The aim was to find the biaxial strain in the (010) plane at which the in-plane stress of Zn2CdTe2Se (Cm) reached -1.04 GPa, within 0.20 GPa. Calculations with r2SCAN in the unnamed code were used. Runs were possible only at -2.4, -1.2, +1.2 and +2.4 %.

The first run, at -2.4 %, gave -2.28 GPa.

The value so far was too low. Since more stretching needs more tensile stress, the next run used -1.2 %, which gave -1.14 GPa. That met the target of -1.04 GPa within the tolerance, which closed the search.